This search targets a lattice parameter c of 8.4461 Å, within 0.0030 Å, for KNbS3 (R3m). The variable is the share of Nb replaced by Ta, and PBEsol calculations in VASP 6.6.1 supply each value. We restrict the runs to 0, 25, 50, 75 and 100 %, and no intermediate settings are computed.

A first run at 75 % returns 8.4531 Å.

The first value is too high, but the way down is not yet clear. A run at 25 % gives 8.4887 Å.

The result moves away from the target. We turn to the other side, at 100 %, and obtain 8.4361 Å.

Neither 75 % nor 100 % brings the result within the tolerance, although the target of 8.4461 Å lies between their values. The search therefore reports 75 % as the closest, with 8.4531 Å, and estimates from a straight line between the two that the target lies at about 85 %.